Finding a crystal with a target density among crystals of space group P4mm

Out of 16 crystals of space group P4mm, which one has a density of 19.1 g/cm³, to within 0.3 g/cm³? I calculated the candidates one by one with EAM in LAMMPS 22 Jul 2025.

For each candidate, the known mean atomic mass is given in the following table.

| candidate | mean atomic mass (u) |
|---|---|
| ZrTiCu2 | 67 |
| Fe6Co6NiPt | 67 |
| Co3Ni4Cu | 59 |
| Fe2Co3Pt3 | 109 |
| Fe2Co3Ni2Pt7 | 127 |
| Au3Pt3W2 | 193 |
| Co2Cu4PdPt | 84 |
| Co2CuAg | 72 |
| FeCoNiPd | 70 |
| Fe2Co3Pd3 | 76 |
| FeCo2Ni3 | 58 |
| Ag3Au2Pd3 | 130 |
| FeNi | 57 |
| Fe2Co3Ni3 | 58 |
| TaW2Mo | 161 |
| Co3Cu3Pt2 | 95 |

Among crystals of space group P4mm, the earlier results show a trend: a higher mean atomic mass mostly comes with a higher density. This tells us where to look.

The first candidate is TaW2Mo, with a density of 16.4 g/cm³. That falls short, so the next candidate is Au3Pt3W2, with a higher mean atomic mass of 193 u. Its result is 19.1 g/cm³. This crystal matches the target within tolerance, which ends the search.